The question in this part is which of 10 crystals that contain boron has a maximum zone-centre phonon frequency without LO shift of 811 cm⁻¹, within 20 cm⁻¹, where the maximum zone-centre phonon frequency without LO shift is calculated for one candidate at a time with PET-MAD-S 1.6 in UPET 0.3.1.

The table below lists the known mean atomic mass of all the candidates.

```
candidate   structure  mean atomic mass (u)
InB3As4         P-43m                    56
Al3B3PN5         P3m1                    18
Y2Al2BN5          R3m                    31
CdGeB4           Pmmm                    38
B5Sb3As8           Pm                    64
AlGaBSb3         P3m1                    79
Al4B2As5N        P3m1                    43
B8Sb3As2P3       P3m1                    43
HfB2           P6/mmm                    67
InBPN              Cm                    43
```

Among crystals that contain boron, previous results suggest that when the mean atomic mass is higher, the maximum zone-centre phonon frequency without LO shift is mostly lower, so this relation was used to select candidates.

The first candidate is HfB2, whose maximum zone-centre phonon frequency without LO shift comes out as 753 cm⁻¹. As this is too low, a crystal with a lower mean atomic mass was needed, so B5Sb3As8 (mean atomic mass of 64 u) came next and gave 797 cm⁻¹. This is close enough to the target of 811 cm⁻¹, so this crystal is the one that was sought, found after two runs.